Matching a target electron affinity among films with (010) faces

Which of 8 films with (010) faces had an electron affinity of 4.904 eV, to within 0.070 eV, was determined by calculating one candidate at a time with vdW-DF2 in SIESTA 5.4.2. The geometries used here came from an earlier relaxation with PBEsol. Values of the band gap, taken from earlier calculations, were available for all candidates and are listed below.

```
candidate       crystal structure             film  band gap (eV)
KIO3(010)                  P2_1/m           12.7 Å            3.4
GaInN2(010)                    Cm            8.4 Å            0.8
Pb2O3(010)                   Cmcm           16.6 Å            1.1
CaCdS2O8(010)                Amm2           10.4 Å            3.6
Ge3Sn(010)                 P2_1/m  8.2 Å, H-capped            0.9
PdSeS(010)                 P2_1/c            5.7 Å            0.6
NaLiY2Se4(010)               C2/m            6.1 Å            1.1
YTaO4(010)                   P2/c            5.4 Å            4.7
```

Since earlier results for films with (010) faces had mostly paired a larger band gap with a smaller electron affinity, this relation was used to pick the next candidate.

The search started with Ge3Sn(010), for which the result was 4.084 eV. A result that low called for a smaller band gap. The next candidate, PdSeS(010), with a band gap of 0.6 eV, gave 4.916 eV. With this result, the crystal that had been sought was found after two runs.